**Search over pressure for a set mean nearest-neighbour distance in ScB2 (P6/mmm)**

Runs with r2SCAN in GPAW are used to pin down the pressure at which the mean nearest-neighbour distance of ScB2 (P6/mmm) equals 2.015 Å, to within 0.002 Å. Only 0, 3, 6 and 12 GPa are on offer as run settings.

The first run, at 0 GPa, gives 2.052 Å.

Because pressure usually brings the atoms closer together, and the current value is too high, 6 GPa is the setting to try next. It gives 2.033 Å.

Drawing a straight line through the last two points puts the target near 11.7 GPa. We run the nearest available setting, 12 GPa, and get 2.016 Å.

This meets the target of 2.015 Å to within the tolerance, and the search ends.

The runs above are tabulated here in the sequence they were done.

| pressure (GPa) | mean nearest-neighbour distance (Å) |
|---|---|
| 0 | 2.052 |
| 6 | 2.033 |
| 12 | 2.016 |